**Finding the right strain along [110] under uniaxial stress for the mean nearest-neighbour distance of AlN (rock salt)**

The question was at which strain along [110] under uniaxial stress the mean nearest-neighbour distance of AlN (rock salt) reaches 1.994 Å, to within 0.002 Å. I've tried to answer it with HSE06 calculations in VASP. I should mention that I'm limited to -3, -2, -1 and 0 %, and runs at any other setting aren't possible.

At 0 %, the starting point, the result was 2.015 Å.

So far the value had come out too high. As stretching a crystal usually moves its atoms apart, the sensible next step was -1 %, and that run gave 2.004 Å.

Going by a straight line through the two most recent runs, the target should lie near -1.9 %. I used the nearest available setting, -2 %, which gave 1.993 Å.

That falls within the tolerance, so no further runs were needed.